The aim is to find, by calculation with PET-MAD-S 1.6 in UPET, the biaxial strain in the (11-20) plane for which the mean nearest-neighbour distance of AgInTe2 (R3m) equals 2.7785 Å within 0.0008 Å. Calculations are available at -0.8, 0, +0.8 and +1.6 % and at no other settings.

The first run, at +0.8 %, gives 2.7750 Å.

The value so far is too low. Since stretching a crystal usually moves its atoms apart, the next setting is +1.6 %, which gives 2.7784 Å. The target of 2.7785 Å is thereby met within the tolerance, after two runs in all.